## Ta2NbN3 (R32): setting the maximum zone-centre phonon frequency without LO shift by biaxial strain in the (10-10) plane

Search log for Ta2NbN3 (R32): which biaxial strain in the (10-10) plane gives a maximum zone-centre phonon frequency without LO shift of 584 cm⁻¹, with a tolerance of 3 cm⁻¹? Each point is a SevenNet-l3i5 calculation in SevenNet 0.13.0. Only -1.6, -0.8, 0, +0.8 and +1.6 % are available as settings for the runs.

A first run is made at 0 % and gives 568 cm⁻¹. Below target so far. To find out which way to go, the next run is at −1.6 % and gives 597 cm⁻¹.

From the last two runs, a linear estimate gives roughly −0.88 %. The closest setting that can be run is −0.8 %, and it yields 583 cm⁻¹. That meets the target: −0.8 % gives 583 cm⁻¹, after three runs in total.